Using UPET with PET-OMat-S, candidates among 9 crystals that contain molybdenum are calculated one by one until one has a Debye temperature of 532 K, within 10 K.

Known mean nearest-neighbour distance values for the candidates, from earlier calculations:

\begin{tabular}{lr}
\hline
candidate & mean nearest-neighbour distance (Å) \\
\hline
Nb2CrMoN2 (P4mm) & 2.124 \\
Cr2WMoN2 (P4mm) & 2.047 \\
TaCo4Mo (F-43m) & 2.488 \\
Nb2Ru9Mo (P4/mmm) & 2.723 \\
ZrMoSiC (R3m) & 2.304 \\
ZrIrMo2Si4 (Pm) & 2.492 \\
Nb2Mo2Se5S (Pm) & 2.543 \\
HfNbMo2C2 (P3m1) & 2.163 \\
ZrNbMoC2 (R3m) & 2.204 \\
\hline
\end{tabular}

Earlier results for crystals that contain molybdenum show that those with a larger mean nearest-neighbour distance mostly have a lower Debye temperature. This guides the choice. Run 1 is Nb2Ru9Mo. Result: 448 K. The result is below target. Next comes Nb2Mo2Se5S, whose mean nearest-neighbour distance is smaller at 2.543 Å, and it gives 282 K. Nb2Mo2Se5S does not fit the trend and moves the value away from the target. The mean nearest-neighbour distance cannot be the whole story. To bring the value up, Cr2WMoN2 is chosen (mean nearest-neighbour distance 2.047 Å, smaller). Result: 538 K. This is the crystal that was looked for, so the search stops here.